Among 13 crystals of 5 elements, we look for one whose formation energy comes to -1.265 eV/atom within 0.100 eV/atom, calculating the formation energy with PBEsol in VASP 6.6.1 for one candidate after another. For each of the candidates, the volume per atom has been determined in previous calculations. The values are as follows.

\begin{tabular}{lr}
\hline
candidate & volume per atom (Å³) \\
\hline
Ca2Pb2BiSbS (I4mm) & 31.12 \\
MgZnCd2S2O2 (Amm2) & 18.84 \\
SrCaNbFeO6 (F-43m) & 11.36 \\
HfSi2Ge2Sn3O16 (P1) & 17.32 \\
FeCoSb2PS (Pm) & 16.18 \\
Si4GeSn2PbO16 (Cm) & 9.81 \\
Mg3ZnBe2Cd2S8 (P2) & 20.21 \\
Lu2TaNbSi4O16 (P-4m2) & 10.73 \\
Ca6As2I2Br3Cl (P-4m2) & 29.89 \\
MgSc2Al2CdO8 (Pm) & 11.30 \\
CuPb2H4Cl2O4 (P4mm) & 14.25 \\
ZrHf2BCN (Pm) & 12.52 \\
Cd3HgTe2SeS (Cm) & 30.32 \\
\hline
\end{tabular}

Previous calculations on crystals of 5 elements indicate that the formation energy is mostly higher where the volume per atom is larger. This relation, limited to crystals of 5 elements, is used to choose the next candidate. Taking FeCoSb2PS as the first candidate, we obtain a formation energy of -0.373 eV/atom. This is too high, so a crystal with a smaller volume per atom comes next: Si4GeSn2PbO16, whose volume per atom is 9.81 Å³. It gives -2.047 eV/atom. A linear estimate through the last two points gives a volume per atom of about 12.79 Å³ for the target. The remaining candidate closest to this is ZrHf2BCN, with 12.52 Å³, and the calculation gives -1.219 eV/atom. This is the crystal that was sought, and the search ends here.